The question here is which of 14 crystals of three elements has a band gap of 2.297 eV, to within 0.090 eV. We calculate the band gap for one candidate at a time with revPBE in Quantum ESPRESSO. For the structures, we used geometries relaxed with PBEsol.

We already have the mean atomic mass for all the candidates. It is given in the table below.

```
candidate	mean atomic mass (u)
Sc2InN3 (Immm)	41
ZnHgS2 (P3m1)	83
YAuPb (half-Heusler)	164
In3Sb2P (P3m1)	103
FeNiIr2 (P-6m2)	125
MgNb2O6 (P2/c)	34
YAlS3 (Imma)	42
V8Co3Ni (Pm-3m)	54
In2AsP (R3m)	84
CuScO2 (P6_3/mmc)	35
CaCoO3 (cubic perovskite)	29
Cd2Re2O7 (Fd-3m)	64
Si2GeN4 (Cc)	26
TlBiTe2 (R-3m)	167
```

For crystals of three elements, previous results suggest that the band gap is usually smaller when the mean atomic mass is higher. This steers the search.

We start with In3Sb2P, which gives 0.000 eV. The value falls short of the target, which points to a lower mean atomic mass. The next candidate is Si2GeN4, with 26 u, giving 3.539 eV. The last two results, taken on a straight line, reach the target at a mean atomic mass of approximately 53 u. The candidate closest to this value is V8Co3Ni (54 u), for which the result is 0.000 eV. From a straight line through the last two results, the mean atomic mass we want is about 36 u. The nearest remaining candidate is CuScO2 (35 u), giving 2.346 eV. With 2.346 eV, CuScO2 meets the target of 2.297 eV, after four runs in total.